Problem: at which strain along [001] under uniaxial stress does the minimum direct gap of Ti2SnPb3O9 (Cm) reach 2.53 eV, to within 0.02 eV? This is answered by calculations with revTPSS in VASP. The geometries used here come from relaxations with r2SCAN. Calculations can only be run at the following settings: -4.5, -3, -1.5 and 0 %.

A first calculation at 0 % yields 2.68 eV. The first run, at the outermost setting, gave a value that is too high. With that, the search can only move in one direction. Next comes −3 %, with a result of 2.59 eV. A straight line through the two latest results meets the target near −5.0 %, so the next run is at −4.5 %: 2.50 eV. Between the neighbouring settings −4.5 % and −3 % the result passes 2.53 eV, but neither comes within the tolerance. The best available is −4.5 %, giving 2.50 eV. Drawing a straight line between the two results, the target would be reached at about −4.0 %.